Question: at which strain along [001] under uniaxial stress does the mean nearest-neighbour distance of PbSe (rock salt) come to 3.0788 Å, within 0.0005 Å? I answer it with r2SCAN calculations in GPAW 26.7.0. My choice is limited to 0, +1.2, +2.4 and +3.6 %.

At +1.2 % the result is 3.0825 Å.

That is above the target. I cannot yet tell the direction, so I run +3.6 % as well. Result: 3.0756 Å.

A linear estimate gives about +2.5 %. I take +2.4 %, the nearest setting, and get 3.0790 Å.

This result is within the tolerance, so no further runs are needed.